The aim of this search is to find the share of Te replaced by S at which the density of HgTe (zinc blende) reaches 7.660 g/cm³, within 0.007 g/cm³. The question is answered with r2SCAN calculations in the unnamed code. It should be kept in mind that the runs are restricted to the settings 0, 25, 50, 75 and 100 %.

The search begins at 0 %, where the result is 7.673 g/cm³. With the first run at an extreme setting and its value too high, all remaining choices lay on one side. Of these, 50 % was taken next. Its result was 7.612 g/cm³.

The target lies between the results at 0 % and 50 %, so the next run is made at 25 %, between the two. It gives 7.656 g/cm³. This run, at 25 %, reaches the target with 7.656 g/cm³, and the search concludes after three runs.